### Screening crystals that contain zirconium for a target band gap

We look among 10 crystals that contain zirconium for one with a band gap of 1.2 eV, within 0.2 eV. The candidates are calculated one after the other with r2SCAN, using VASP. Before these calculations, the structures were relaxed with LDA.

As a guide, the table below shows the mean atomic mass of each candidate, known beforehand.

```
candidate    structure  mean atomic mass (u)
BaZr2PbO6         Cmmm                  62.3
Mg2ZrGeO6           R3                  30.8
ZrHfO4          P2_1/c                  55.6
ZrHfO4            Cmmm                  55.6
ZrHf3Pb4S12         Pm                  92.0
ZrSiO4            Amm2                  30.6
ZrO2          fluorite                  41.1
Zr2Nb3N5          R-3m                  53.1
ZrMoN2           P-6m2                  53.8
ZrTaSi4           Pmma                  64.1
```

The choice is guided by earlier results for crystals that contain zirconium, in which those with a higher mean atomic mass mostly have a smaller band gap. We start with ZrSiO4. Its band gap is 5.5 eV. The result is above the target. We therefore move to a higher mean atomic mass and take BaZr2PbO6 (62.3 u), which gives 3.6 eV. Since the value exceeds the target, the next candidate should have a higher mean atomic mass. This is ZrHf3Pb4S12, at 92.0 u, which yields 1.3 eV. That matches the target, 1.2 eV, and the search ends here.